Calculations with PET-OMAD-S in UPET 0.3.1 are used to find the share of Se replaced by Bi at which the lattice parameter c of InAgSe2 (R-3m) comes to 19.65 Å, within 0.02 Å. The available runs cover 0, 3.85, 7.14 and 12.5 % and nothing in between.

The search opens at 7.14 %, where the result is 19.45 Å. The value is below the target. One point gives no direction, so we try 0 % next and get 19.35 Å. The value moved away from the target. We turn around and try 12.5 %, which gives 19.66 Å. With the target reached within the tolerance, no further runs are needed. In total the search took three runs. An interpolation between the runs places exactly 19.65 Å near 12.24 %.